**Locating a crystal with a set volume per atom among crystals of space group R-3m**

The volume per atom of 12 crystals of space group R-3m is calculated one candidate at a time, with PBEsol in VASP, until one reaches 8.526 Å³ within 0.500 Å³.

The candidates and their known mean atomic mass are as follows.

| candidate | mean atomic mass (u) |
|---|---|
| Y2PN | 56 |
| MgSnTe2 | 100 |
| NaSnS2 | 51 |
| Fe6SiSn | 60 |
| YScIn2N4 | 52 |
| Co3PtSiS2 | 66 |
| V2CO | 32 |
| MgHgSe2 | 96 |
| Fe2CoPd | 69 |
| Ga2Fe4Co | 60 |
| Cd2NF | 64 |
| ZrV2B6 | 29 |

Earlier results for crystals of space group R-3m show that a higher mean atomic mass mostly goes with a larger volume per atom. This guides the choice of candidates. Starting with Ga2Fe4Co gives a volume per atom of 11.408 Å³. Too high. Next is a crystal with a lower mean atomic mass: NaSnS2, at 51 u. It gives 21.662 Å³. Against the rule of thumb, NaSnS2 moved the result away from the target. The mean atomic mass does not decide alone. To bring the value down, the next candidate should have a lower mean atomic mass. The choice is ZrV2B6, at 29 u, which gives 8.563 Å³. The result is within the tolerance. This crystal is the one sought, found after three runs.